Calculations with PBEsol in GPAW 26.7.0 serve to find the strain along [100] under uniaxial stress that brings the density of Ti2AlCu (P2_1/m) to 5.160 g/cm³, to within 0.004 g/cm³. Calculations are available only at -2.4, -1.2, 0, +1.2 and +2.4 %, so the answer must be chosen from these settings.

The search begins at 0 % with a value of 5.182 g/cm³.

It is known that stretching a crystal usually lowers its density. The present value is too high, so the search moves to +2.4 % and obtains 5.136 g/cm³.

A linear estimate places the target at about +1.1 %. At +1.2 %, the nearest available setting, the result is 5.159 g/cm³.

The target of 5.160 g/cm³ is thereby reached within the tolerance, after three runs in total.